Among 12 crystals that contain silicon, one with a mean nearest-neighbour distance of 2.1026 Å is wanted, to within 0.0300 Å. The mean nearest-neighbour distance is obtained for each candidate in turn with LDA, using CP2K 2026.2.

The table below gives the known mean atomic mass of each candidate.

```
candidate    structure  mean atomic mass (u)
LaFe2Si2        I4/mmm                    61
SiGe5P8             Pm                    46
Ti3Si4SnS16      I-4m2                    37
ZrSiGe            F222                    64
NiSi          P6_3/mmc                    43
Si3Ge3Sn2         P3m1                    67
Si5Pb3            Amm2                    95
SiC3O8              C2                    16
SiGe7               Cm                    67
Si5Sn           Cmc2_1                    43
SiO2              Pa-3                    20
CoNiSi2Sb2         R3m                    70
```

Among crystals that contain silicon, a higher mean atomic mass has mostly gone with a larger mean nearest-neighbour distance in earlier results, and the choice of candidates is guided by this.

For SiC3O8, the first candidate, the mean nearest-neighbour distance comes out at 1.3872 Å.

The value is too low. A crystal with a higher mean atomic mass is taken next, ZrSiGe (64 u), and gives 2.6650 Å.

The value is too high. A crystal with a lower mean atomic mass is taken next, Ti3Si4SnS16 (37 u), and gives 2.2017 Å.

The result is above the target, which points to a crystal with a lower mean atomic mass. SiO2, whose mean atomic mass is 20 u, gives 1.8065 Å.

The search ends here without a result. By the rule applied and the data gathered, the mean atomic mass of the wanted crystal ought to lie between 20 u and 37 u. No remaining candidate has a value in this window. The closest approach was 2.2017 Å, for Ti3Si4SnS16.